# Searching crystals of four elements for a given Young's modulus

I have 14 crystals of four elements to choose from and want one with a Young's modulus of 197.3 GPa, within 10.0 GPa. The Young's modulus is calculated with SevenNet-l3i5+D3(BJ) in SevenNet 0.13.0, candidate by candidate.

For each candidate, the formation energy is known from earlier calculations and is given here.

```
candidate    structure  formation energy (eV/atom)
Mg3Cd3Se2S4         Cm                      -1.010
YScTa2O8            C2                      -3.237
ZnHgTeSe           R3m                      -0.314
Sc3AlIn2N6          Cm                      -1.163
Bi2Sb2Te5Se         Pm                      -0.218
BiSb3Te2Se4         Pm                      -0.239
ScZn3GaO6          R3m                      -1.940
MgHgTeSe           R3m                      -0.520
GaIn3Se3S           Pm                      -0.522
Ca2TiSiO6       P4/mmm                      -3.052
Hf2SiSnO8          P-1                      -2.818
Mg2GeSnO6           Cc                      -2.058
Mg8TeSeS6           Cm                      -1.364
YScAl2O6         P-3m1                      -3.307
```

Among crystals of four elements, a higher formation energy mostly goes with a lower Young's modulus, as earlier results show. This tells me which candidate to try. I start with Sc3AlIn2N6, whose Young's modulus comes out as 265.3 GPa. The result lies above the target. Next I take ZnHgTeSe, with a higher formation energy of -0.314 eV/atom, and obtain 37.6 GPa. A straight line through the last two results puts the target at a formation energy of about -0.909 eV/atom. Of the crystals left, Mg3Cd3Se2S4 comes nearest, with -1.010 eV/atom, and it gives 90.7 GPa. My three runs did not turn up the crystal I was after. Judging by the results and by the rule that steered the search, its formation energy ought to lie between -1.163 eV/atom and -1.010 eV/atom. I have no untried candidate there, so I stop. The best I found was Sc3AlIn2N6, at 265.3 GPa.